Which of the 13 point defects in crystals that contain potassium has a substitution energy of -1.519 eV, give or take 0.300 eV? I checked one candidate at a time with PBE calculations in Quantum ESPRESSO. The table below collects the change in volume per atom of the candidates from earlier calculations.

```json
[
  {"candidate": "KBr", "crystal structure": "R-3m", "defect": "Te-doped, −2.4% biaxial strain in the (111) plane, cell of 32 atoms", "change in volume (%)": 1.5},
  {"candidate": "KNbSe2", "crystal structure": "P6_3/mmc", "defect": "As-doped, −2% biaxial strain in the (0001) plane, cell of 32 atoms", "change in volume (%)": 0.2},
  {"candidate": "K2TaNbO6", "crystal structure": "Fm-3m", "defect": "Ca-doped, cell of 30 atoms", "change in volume (%)": -0.2},
  {"candidate": "KAuF4", "crystal structure": "I4/mcm", "defect": "O-doped, cell of 24 atoms", "change in volume (%)": 0.4},
  {"candidate": "CsK3Cl4", "crystal structure": "C2/m", "defect": "Ba-doped, cell of 32 atoms", "change in volume (%)": 1.3},
  {"candidate": "KNaTiF6", "crystal structure": "F-43m", "defect": "Rb-doped, cell of 36 atoms", "change in volume (%)": 0.9},
  {"candidate": "KBiF6", "crystal structure": "Ia-3", "defect": "Rb-doped, cell of 32 atoms", "change in volume (%)": 2.3},
  {"candidate": "KLaTi2O6", "crystal structure": "Amm2", "defect": "In-doped, cell of 30 atoms", "change in volume (%)": 3.7},
  {"candidate": "K2PtF6", "crystal structure": "P-3m1", "defect": "Cs-doped, cell of 54 atoms", "change in volume (%)": 2.8},
  {"candidate": "KCu4As2", "crystal structure": "R-3m", "defect": "Zn-doped, cell of 28 atoms", "change in volume (%)": 0.6},
  {"candidate": "KAu5", "crystal structure": "P6/mmm", "defect": "Sr-doped, cell of 36 atoms", "change in volume (%)": -0.2},
  {"candidate": "KMgF3", "crystal structure": "cubic perovskite", "defect": "Bi-doped, cell of 35 atoms", "change in volume (%)": 8.8},
  {"candidate": "K2WCl6", "crystal structure": "Fm-3m", "defect": "Tl-doped, cell of 36 atoms", "change in volume (%)": 0.3}
]
```

The guide here was a trend from earlier results for point defects in crystals that contain potassium, in which a larger change in volume per atom mostly comes with a higher substitution energy. Rb-doped KNaTiF6 came first and gave -0.002 eV. That is too high, so the next candidate needed a smaller change in volume per atom: Sr-doped KAu5, with -0.2 %. It gave -1.372 eV. So the answer is Sr-doped KAu5, at -1.372 eV. It took two runs.